In this section I look for the biaxial strain in the (11-20) plane that brings the mean nearest-neighbour distance of LaCeH6 (R-3m) to 2.330 Å, within 0.005 Å, with calculations done in UPET at the PET-OMat-S level. Only the settings -3.6, -2.4, -1.2 and 0 % were available for the runs.

The first run, at -3.6 %, gives 2.261 Å.

It is known that stretching a crystal usually moves its atoms apart. As the current value was too low, this pointed towards -1.2 %, and that run returned 2.330 Å. That is within the tolerance, so this run concluded the search.